Among 13 crystals of space group P6_3mc, we look for a density of 2.75 g/cm³ with a tolerance of 0.20 g/cm³. The density of each candidate is calculated with PET-OMat-S in UPET 0.3.1, one at a time.

Below, the candidates are listed together with their mean atomic mass, which is known beforehand.

```json
[
  {"candidate": "ZnO", "mean atomic mass (u)": 40.7},
  {"candidate": "CuCSN", "mean atomic mass (u)": 30.4},
  {"candidate": "TaGaC2", "mean atomic mass (u)": 68.7},
  {"candidate": "La4MnS6O", "mean atomic mass (u)": 68.2},
  {"candidate": "CdPbSe2", "mean atomic mass (u)": 119.4},
  {"candidate": "TiCuSn", "mean atomic mass (u)": 76.7},
  {"candidate": "Zn2CdS3", "mean atomic mass (u)": 56.6},
  {"candidate": "TaBC2", "mean atomic mass (u)": 53.9},
  {"candidate": "ZrSiC2", "mean atomic mass (u)": 35.8},
  {"candidate": "VGaC2", "mean atomic mass (u)": 36.2},
  {"candidate": "ZrTiRe4", "mean atomic mass (u)": 147.3},
  {"candidate": "TaAlC2", "mean atomic mass (u)": 58.0},
  {"candidate": "GaIn2As3", "mean atomic mass (u)": 87.4}
]
```

The choice is guided by earlier results for crystals of space group P6_3mc. In these, the crystals with a higher mean atomic mass mostly also have a higher density. Starting with Zn2CdS3, we obtain 4.25 g/cm³. This is too high, so the next candidate should have a lower mean atomic mass. We take ZnO, whose mean atomic mass is 40.7 u. It gives 5.45 g/cm³. ZnO gives a result further from the target, although the rule of thumb suggested otherwise. Other factors besides the mean atomic mass play a role. The search continues. To lower the result, we choose a lower mean atomic mass. The candidate CuCSN (30.4 u) gives 2.88 g/cm³. The result lies within the tolerance around the target, which makes this crystal the answer to the search.